This search covered 13 crystals of space group P-3m1 and sought a formation energy of −1.9123 eV/atom, within 0.0900 eV/atom. Each candidate was calculated individually with r2SCAN using the unnamed plane-wave code. The table below gives the known mean atomic mass of each candidate.

| candidate | mean atomic mass (u) |
|---|---|
| HfCu2GeO4 | 55.28 |
| WMo2O9 | 43.31 |
| Zr3Mo3C2N4 | 53.46 |
| SnSiO4 | 35.13 |
| AlIn2Sb3 | 103.65 |
| K3I2Cl | 67.76 |
| AlCo2Ge2 | 58.02 |
| Ba2SrF6 | 52.92 |
| CoAuSn2 | 123.33 |
| Ga3Pt2 | 119.87 |
| NbRuN2 | 55.50 |
| Hf2CN4 | 60.72 |
| Ba2SrFe3O9 | 44.92 |

For crystals of space group P-3m1, earlier results indicated that the formation energy was mostly higher when the mean atomic mass was higher. The choice of candidates followed this trend. First, −0.1424 eV/atom was obtained for NbRuN2. To lower the result, we selected SnSiO4, whose mean atomic mass of 35.13 u was lower, and obtained −1.9920 eV/atom. This crystal was therefore identified as the one sought, and the search ended after two runs.